Share of Te replaced by S needed for a given bulk modulus of HgTe (zinc blende)

The question is at which share of Te replaced by S the bulk modulus of HgTe (zinc blende) reaches 53 GPa, within 1 GPa. Calculations with r2SCAN in the unnamed code answer it. Runs are available only at 0, 50, 75 and 100 %.

The search starts at 100 %. The result is 58 GPa.

The starting setting was the most extreme one available. Its value exceeded the target. Settings on the far side do not exist, so the search moved the other way. With 50 %, the value is 48 GPa.

A straight line through the last two runs reaches the target at about 75 %. The nearest available setting is 75 %. It gives 53 GPa.

The search finished after three runs. The last result is within the tolerance.

Below is a table of all runs from this description, listed in order of execution.

| share replaced (%) | bulk modulus (GPa) |
|---|---|
| 100 | 58 |
| 50 | 48 |
| 75 | 53 |